Which of the 11 crystals that contain potassium has a band gap of 3.4 eV? A result within 0.1 eV is accepted, and the band gap is obtained for each candidate separately from revTPSS calculations in VASP. Prior to these calculations, each crystal structure was relaxed with PBE. Below, each candidate is listed together with its known mean atomic mass.

| candidate | structure | mean atomic mass (u) |
|---|---|---|
| K2AgBi | Cmcm | 98.76 |
| RbK3Te4Se | R3m | 88.01 |
| KLaZr2O6 | I-42m | 45.64 |
| Cs2KScH6 | Fm-3m | 35.59 |
| RbKLa2Te4 | C2/m | 114.10 |
| RbKLa2Se4 | C2/m | 89.78 |
| KLaTi2O6 | P4/mmm | 36.97 |
| KScF4 | I-4m2 | 26.67 |
| KNiP3O9 | R3 | 23.91 |
| Rb2KScH6 | Fm-3m | 26.10 |
| K2ReBr6 | Fm-3m | 82.65 |

For crystals that contain potassium, earlier results indicate that the band gap is mostly smaller where the mean atomic mass is higher. This trend is used in choosing the next candidate.

The first candidate is RbKLa2Te4, and its band gap is found to be 1.7 eV.

A value below the target calls for a crystal with a lower mean atomic mass. The choice falls on K2ReBr6 (82.65 u), which yields 1.1 eV.

The result for K2ReBr6 has moved away from the target, contrary to the rule of thumb, so the mean atomic mass is evidently not all that matters. The search is nevertheless continued. Since the result falls short of the target, the next candidate should have a lower mean atomic mass. Cs2KScH6 is chosen (35.59 u), and 3.4 eV is obtained.

This result is within the tolerance of the target, so the search among the crystals is complete.